Screening crystals of space group C2/m that contain nitrogen for a desired band gap

Among 12 crystals of space group C2/m that contain nitrogen, one with a band gap of 0.310 eV within 0.070 eV is sought. Candidates are calculated one after the other with PBE using GPAW 26.7.0. The crystal structures used in these calculations had previously been relaxed with PBEsol.

The following table lists the known mean atomic mass of each candidate.

| candidate | mean atomic mass (u) |
|---|---|
| TiNbN2 | 42.20 |
| Rb4NCl | 65.22 |
| YAl4N5 | 26.69 |
| Sb4N3F3 | 58.61 |
| YGaInN3 | 52.58 |
| ScAl3N4 | 22.74 |
| Sc4AlInN6 | 33.81 |
| Ga2AsN | 57.09 |
| YSc2In3N6 | 50.61 |
| YSc2Ga3N6 | 39.34 |
| Sc3GaIn2N6 | 43.19 |
| ZrTiN2 | 41.78 |

Among crystals of space group C2/m that contain nitrogen, a higher mean atomic mass has generally been found to accompany a smaller band gap in earlier results. The selection of candidates is guided accordingly.

1. The search begins with Ga2AsN, for which the calculation gives 0.000 eV.
2. Since the result falls short of the target, the next candidate is chosen with a lower mean atomic mass. This is YSc2In3N6, with a mean atomic mass of 50.61 u, and its calculation yields 0.293 eV.

With this result, the crystal sought has been found, the target of 0.310 eV having been met after two runs.